The search covers 11 films that contain sulfur for an electron affinity of 3.761 eV ± 0.070 eV. Each candidate is calculated separately with RPBE in SIESTA. Structural relaxation was done separately, with PBEsol, before these runs. The candidates and their band gaps, from earlier calculations:

\begin{tabular}{lrrr}
\hline
candidate & crystal structure & film & band gap (eV) \\
\hline
ZnHgSeS(11-20) & P3m1 & 8.1 Å & 1.701 \\
MgCd3Se3S(11-20) & R3m & 10.6 Å & 1.930 \\
Cd3Se2S(11-20) & P-3m1 & 3.9 Å & 1.169 \\
MgZn3S4(11-20) & P3m1 & 5.7 Å & 3.412 \\
ReMoTe2S2(110) & Imm2 & 10.0 Å & 0.199 \\
Sr4Se3S(10-10) & R-3m & 6.3 Å & 1.385 \\
AgPS3(010) & C2/m & 6.7 Å & 1.913 \\
PbSO3(010) & P2\_1/m & 5.3 Å & 3.376 \\
Mg5TeS4(11-20) & R-3m & 5.7 Å & 0.195 \\
MgS(10-10) & P6\_3mc & 10.4 Å & 2.664 \\
HfSnS4(100) & P2\_1 & 18.6 Å & 0.642 \\
\hline
\end{tabular}

Earlier results for films that contain sulfur mostly pair a larger band gap with a smaller electron affinity. The next candidate is chosen on that basis. The first candidate is MgZn3S4(11-20), with an electron affinity of 2.725 eV. AgPS3(010) follows, chosen for its smaller band gap of 1.913 eV. Result: 3.542 eV. From a straight line through the last two points, the target lies at a band gap of roughly 1.511 eV. Sr4Se3S(10-10), with 1.385 eV, comes closest and gives 2.437 eV. The rule of thumb fails for Sr4Se3S(10-10): its result is further from the target. Factors besides band gap play a part. Mg5TeS4(11-20) follows, chosen for its smaller band gap of 0.195 eV. Result: 3.783 eV. That meets the target within the tolerance. This crystal is the one sought, and the search ends here.